Screening films that contain aluminium for a target electron affinity

The task was to identify which of 13 films that contain aluminium has an electron affinity of 3.7 eV within 0.1 eV. The electron affinity was computed successively for individual candidates with HSEsol in VASP 6.6.1. Structural relaxation had been carried out beforehand using PBE.

Values of the band gap from earlier calculations are collected for all candidates in the following table.

```json
[
  {"candidate": "Al5As3P2(11-20)", "crystal structure": "R3m", "film": "8.0 Å", "band gap (eV)": 1.9},
  {"candidate": "Al2InAs3(010)", "crystal structure": "Imm2", "film": "18.7 Å", "band gap (eV)": 1.5},
  {"candidate": "AlGa2Sb3(100)", "crystal structure": "Imm2", "film": "4.4 Å", "band gap (eV)": 1.7},
  {"candidate": "ScAlGaN3(010)", "crystal structure": "Imm2", "film": "4.4 Å", "band gap (eV)": 2.9},
  {"candidate": "Al2CS(11-20)", "crystal structure": "R3m", "film": "6.9 Å", "band gap (eV)": 1.9},
  {"candidate": "Al2InP3(11-20)", "crystal structure": "P3m1", "film": "4.0 Å", "band gap (eV)": 2.9},
  {"candidate": "AlGa2As3(100)", "crystal structure": "I-4m2", "film": "6.1 Å", "band gap (eV)": 0.9},
  {"candidate": "YAlO3(11-20)", "crystal structure": "R-3c", "film": "10.6 Å", "band gap (eV)": 5.5},
  {"candidate": "AlGaSbAs(11-20)", "crystal structure": "P3m1", "film": "6.3 Å", "band gap (eV)": 1.0},
  {"candidate": "Al2AsP(11-20)", "crystal structure": "R3m", "film": "11.9 Å", "band gap (eV)": 1.7},
  {"candidate": "Al2SbAs(11-20)", "crystal structure": "P3m1", "film": "8.4 Å", "band gap (eV)": 1.9},
  {"candidate": "YAl2N3(10-10)", "crystal structure": "P-3m1", "film": "13.4 Å", "band gap (eV)": 1.1},
  {"candidate": "AlN(10-10)", "crystal structure": "wurtzite", "film": "8.1 Å", "band gap (eV)": 3.7}
]
```

The choice of candidates was guided by earlier results for films that contain aluminium, in which a larger band gap mostly goes with a smaller electron affinity. For AlGa2As3(100), the first candidate, the calculation yields 4.7 eV. With the value above the target, the search moved to Al2CS(11-20), a crystal with a larger band gap (1.9 eV), which gives 3.5 eV. The value lies below the target. The next candidate, AlGa2Sb3(100), has a smaller band gap of 1.7 eV and gives 3.7 eV. The result lies within the tolerance, and this crystal is therefore the one sought.